## A wanted transverse speed of sound among crystals of three elements

Question: which of 12 crystals of three elements reaches a transverse speed of sound of 3.362 km/s, within 0.100 km/s? I answer it one calculation at a time, with PET-MAD-S 1.6 in UPET 0.3.1. Known mean atomic mass for all candidates:

| candidate | mean atomic mass (u) |
|---|---|
| WMo2N3 (P-6m2) | 69.6 |
| SrW2O6 (C2/m) | 61.3 |
| Al3Ga4N7 (R3m) | 32.7 |
| InPt6Bi (P4/mmm) | 186.8 |
| Si4GeSn3 (P2) | 67.6 |
| GaAlSb2 (P-4m2) | 85.1 |
| ZrHfB2 (P4/mmm) | 72.8 |
| NaSnP (P6_3mc) | 57.6 |
| Ga2BP3 (Cmc2_1) | 40.5 |
| MgGeN2 (R3m) | 31.2 |
| Ta4NbP5 (P-6m2) | 97.2 |
| Al2PN (R3m) | 24.7 |

Among crystals of three elements, a higher mean atomic mass has mostly gone with a lower transverse speed of sound in earlier results. This guides my choice.

First candidate: InPt6Bi. Result: 1.780 km/s. That is below the target. Next is Ta4NbP5, with a lower mean atomic mass of 97.2 u. Result: 3.301 km/s. So this is the one, and I stop here.